Calculations with r2SCAN in the unnamed code are carried out on 11 crystals that contain barium, one at a time, to find one with a band gap of 4.099 eV, within 0.200 eV.

For all candidates, the formation energy has already been calculated. The values are collected below.

```
candidate	structure	formation energy (eV/atom)
BaZn3Ga	I4mm	-0.29
BaGaBO3F2	P-62c	-3.06
Ba2TiTaO6	Fm-3m	-3.33
Ba2LaTaO6	C2/m	-3.38
Ba2Al3FeO8	P3	-3.00
Ba2HfO4	I4/mmm	-3.42
Ba4Zr3HfO12	P4/mmm	-3.61
BaMgSO	Cmcm	-2.49
Ba2SrHf3O9	P4/mmm	-3.64
Ba2VSbO6	Amm2	-2.56
BaLaAgTeO6	F-43m	-2.01
```

In earlier results for crystals that contain barium, those with a higher formation energy have mostly shown a smaller band gap. The search makes use of this relation when selecting candidates. The search begins with Ba2Al3FeO8. Its band gap is calculated to be 2.819 eV. As the result is too low, a candidate with a lower formation energy is taken next. For Ba2SrHf3O9 (-3.64 eV/atom), the calculation gives 4.231 eV. The value agrees with the target of 4.099 eV within the tolerance, so this crystal is the one being looked for.